**Al3Ga5As8 (Cm): adjusting pressure to obtain a required band gap**

At which pressure does the band gap of Al3Ga5As8 (Cm) reach 1.03 eV, within 0.02 eV? This is determined here through optB86b-vdW calculations in VASP. The crystal structures had been relaxed beforehand with r2SCAN. The runs were restricted to 0, 2, 4 and 8 GPa, and no other settings can be evaluated.

The search begins at 0 GPa, which gives 0.79 eV.

An extreme setting was used for the first run, and the resulting value fell short of the target. The remaining settings all lie on one side of it. Of these, 4 GPa came next and gave 1.02 eV. This lies within the tolerance, and the search ends here.